To determine the shear strain between [110] and [001] at which TiC (rock salt) attains a maximum zone-centre phonon frequency without LO shift of 554.29 cm⁻¹, within 0.90 cm⁻¹, a series of PBEsol calculations was carried out in VASP. Calculations are available only at 0, +1.12, +2.25 and +3.38 %, so the search is confined to these settings.

At 0 %, the initial run yields 539.88 cm⁻¹. With the first run placed at one end of the range of settings and its result too low, the remaining candidates all lay on one side, and the following run, at +2.25 %, gave 551.80 cm⁻¹.

The last step went in the right direction but not far enough, so the next calculation is made further on, at +3.38 %. It gives 556.19 cm⁻¹. The search ended without a suitable setting. The target of 554.29 cm⁻¹ lies between the results for the neighbouring settings +2.25 % and +3.38 %, but neither comes within the tolerance. The closer of the two is +3.38 %, with 556.19 cm⁻¹, and a straight line between the two results reaches the target at about +2.9 %.